Here the aim is to find, among 11 crystals of space group Imm2 that contain phosphorus, one with a shear modulus of 27 GPa, within 3 GPa. The calculations use PET-OMat-S in UPET 0.3.1 and cover one candidate at a time. The following table collects known values. It lists the formation energy of each candidate, as found in earlier calculations.

\begin{tabular}{lr}
\hline
candidate & formation energy (eV/atom) \\
\hline
AlIn2SbP2 & -0.22 \\
TaCrP2 & -0.58 \\
AlIn2As2P & -0.32 \\
TaVP2 & -0.83 \\
AlGa2Sb2P & -0.21 \\
Al4In4Bi4AsP3 & -0.09 \\
Ga7As2P3N2 & -0.24 \\
GaIn2Sb2P & -0.13 \\
Nb3AsP2 & -0.87 \\
Al2GaIn2P5 & -0.42 \\
AlGa2P3 & -0.49 \\
\hline
\end{tabular}

Earlier results for crystals of space group Imm2 that contain phosphorus show that those with a higher formation energy mostly have a lower shear modulus. This guides the choice.

The first calculation is for Nb3AsP2. Its shear modulus is 97 GPa. The value is too high. So the search moves to a higher formation energy. The next candidate is AlIn2SbP2 (-0.22 eV/atom), which gives 29 GPa. That matches the target. No further crystal needs to be checked.